We determine the pressure at which Ti2ZnSn (Pmmm) has a lattice parameter b of 4.000 Å. The tolerance is 0.003 Å. Calculations use r2SCAN+rVV10 as implemented in the unnamed plane-wave code. Calculations are available only at 0, 1.5, 3, 4.5 and 6 GPa.

At 0 GPa, the first calculation yields 4.050 Å. The current result is too high. It is known that pressure usually shortens the lattice parameters. This points to 1.5 GPa, which yields 4.032 Å.

The last two runs define a straight line. This line meets the target at about 4.2 GPa. We use 4.5 GPa, the nearest available setting, and obtain 4.000 Å. The target, 4.000 Å, is thus met within the tolerance. In total the search took three runs.